Density of HfTi3Si8 (C222) versus biaxial strain in the (001) plane: search for a target value

For HfTi3Si8 (C222), the biaxial strain in the (001) plane giving a density of 5.567 g/cm³ (within 0.020 g/cm³) is determined by PET-MAD-S 1.6 calculations in UPET. Calculations are available only at -3.6, -2.4, -1.2 and 0 %.

Starting at −2.4 %, the result is 5.445 g/cm³. As the value is too low and stretching a crystal usually lowers its density, the next run uses −3.6 %. The result is 5.555 g/cm³. This is within tolerance of the target, 5.567 g/cm³, and the search ends after two runs.